Among 9 crystals of four elements, I search for a formation energy of -1.557 eV/atom within 0.080 eV/atom, using PBE in VASP 6.6.1 for one candidate after another. For each candidate, the mean nearest-neighbour distance is available from earlier calculations:

```json
[
  {"candidate": "KTaAl2O6 (P4mm)", "mean nearest-neighbour distance (Å)": 2.001},
  {"candidate": "LaIrPb2O6 (R-3)", "mean nearest-neighbour distance (Å)": 2.145},
  {"candidate": "K4Li2AsP (Amm2)", "mean nearest-neighbour distance (Å)": 2.907},
  {"candidate": "CaLaInO4 (I4mm)", "mean nearest-neighbour distance (Å)": 2.137},
  {"candidate": "Hg3Pb3Se4S2 (P4mm)", "mean nearest-neighbour distance (Å)": 2.833},
  {"candidate": "LuNbGe2O8 (I-4m2)", "mean nearest-neighbour distance (Å)": 1.833},
  {"candidate": "AlInAg2O4 (P-1)", "mean nearest-neighbour distance (Å)": 2.025},
  {"candidate": "Cs2AgBiCl6 (Fm-3m)", "mean nearest-neighbour distance (Å)": 2.960},
  {"candidate": "LaPd3I2N2 (Cc)", "mean nearest-neighbour distance (Å)": 2.220}
]
```

For crystals of four elements, a larger mean nearest-neighbour distance has mostly gone with a higher formation energy in earlier results, and this guided my choice. My first calculation is for K4Li2AsP and gives -0.428 eV/atom. Since the value is above the target, I choose LaIrPb2O6, whose mean nearest-neighbour distance is smaller at 2.145 Å. Its result is -1.553 eV/atom. With this result, the search is complete. This is the crystal I was after.